The task here is to find, among 10 crystals that contain aluminium, a crystal whose effective hole mass is 1.11 mₑ within 0.03 mₑ. Each candidate is calculated in turn with MS2 in GPAW. The geometries entering these calculations come from an earlier relaxation with PBEsol. As a starting point, earlier calculations supply the band gap of each candidate, summarised below.

| candidate | band gap (eV) |
|---|---|
| YScAlN3 (P3m1) | 0.603 |
| Al6TeO12 (R-3) | 3.891 |
| Al3As2P (P3m1) | 1.730 |
| MgZnAl4O8 (F-43m) | 4.732 |
| Al4SbAs3 (Cm) | 1.332 |
| Al5InAs6 (P3m1) | 1.185 |
| Al3AsP2 (Cm) | 2.139 |
| AlGa4InN6 (Cm) | 1.667 |
| Al3AsP2 (P3m1) | 1.699 |
| Al2GaInSbAsP2 (Pm) | 0.693 |

For crystals that contain aluminium, earlier results indicate that the effective hole mass is mostly larger where the band gap is larger. The choice of candidates follows this trend. The search opens with YScAlN3, which gives 0.44 mₑ. The result lies below the target, and we therefore turn to a crystal with a larger band gap: Al6TeO12, whose band gap is 3.891 eV. It gives 1.12 mₑ. This crystal therefore meets the target of 1.11 mₑ within the tolerance, and the search ends after two runs.